# Search among crystals that contain nitrogen for a target minimum direct gap

The aim is to identify which of 10 crystals that contain nitrogen has a minimum direct gap of 0.6 eV within 0.1 eV. Candidates are calculated one after another with r2SCAN in the unnamed plane-wave code.

For each candidate, the mean nearest-neighbour distance obtained in earlier calculations is shown below.

```
candidate	structure	mean nearest-neighbour distance (Å)
Y2Sc3GaN6	R3	2.09
Y2Sc3GaN6	C2/m	2.23
GaAlN2	R3m	1.90
Lu3InN4	I4/mmm	2.35
Y2Sc5InN8	P4/mmm	2.29
YSc3GaN5	R3m	2.25
ScIn5N6	P31m	2.14
YIn3N4	Cmmm	2.33
YAlGa2N4	R3m	2.15
ScAl2N3	P3m1	1.92
```

Earlier results for crystals that contain nitrogen show that those with a larger mean nearest-neighbour distance mostly have a smaller minimum direct gap. This is used to guide the choice of candidates.

As the first candidate, ScAl2N3 is calculated, and its minimum direct gap comes out as 3.3 eV. This result is above the target, so a crystal with a larger mean nearest-neighbour distance is taken next: YIn3N4, whose mean nearest-neighbour distance is 2.33 Å. It gives 0.3 eV. A linear estimate from the last two results places the target near a mean nearest-neighbour distance of 2.29 Å. The closest remaining candidate is Y2Sc5InN8, at 2.29 Å, which yields 0.6 eV. This is within the tolerance around the target of 0.6 eV, so this crystal is the one sought. The search is ended after three runs.